For ZrHf2SeS5 (P3m1), the aim is a minimum direct gap of 1.42 eV, within 0.01 eV. The question is what biaxial strain in the (0001) plane gets there, and r2SCAN+D3(BJ) calculations in VASP answer it. The calculations can only be run at a fixed set of settings: -1.5, -0.75, 0, +0.75 and +1.5 %.

A first calculation is made at 0 %. It returns 1.39 eV. Since the result falls short and one run cannot tell the direction, another run at -0.75 % is made. The result is 1.36 eV. A straight line through the last two runs reaches the target at about +0.75 %. The nearest available setting is +0.75 %, which gives 1.42 eV. That meets the target within the tolerance, so no further runs are needed.